## Crystals of space group P2_1/m: looking for a chosen band gap

Among 12 crystals of space group P2_1/m I want to find one with a band gap of 3.7 eV, within 0.2 eV. The band gap is computed with LDA in VASP for one candidate after another. These values rest on structures that had already been relaxed, using PBEsol rather than the present method.

Each candidate comes with a known mean atomic mass, given in this table.

```
candidate  mean atomic mass (u)
GeSO3                     30.54
In6Se7                    95.52
FeCo                      57.39
PdPtGe2                  111.69
SrSO3                     33.54
BaSO3                     43.48
CdSO3                     38.49
CsKPbO3                   71.20
ZrHfO4                    55.62
HfTiO4                    48.39
CoNiSiGe                  54.59
TiMo2                     79.92
```

For crystals of space group P2_1/m, I know from earlier results that the band gap mostly falls as the mean atomic mass rises. Where I need a smaller band gap, I pick a candidate whose mean atomic mass is higher.

My first choice is BaSO3, with a result of 4.2 eV.

The result is too high. The next candidate should have a higher mean atomic mass, so I take CoNiSiGe, with 54.59 u, and obtain 0.0 eV.

From a linear estimate based on the last two results, the target should lie near a mean atomic mass of 44.80 u. The closest remaining candidate is HfTiO4 (48.39 u). It gives 2.8 eV.

I was aiming for 3.7 eV. By the guiding rule and what I have computed, the mean atomic mass of the crystal I am after should lie between 43.48 u and 48.39 u. None of the remaining candidates sits in that interval, so I end the search. The closest was BaSO3, at 4.2 eV.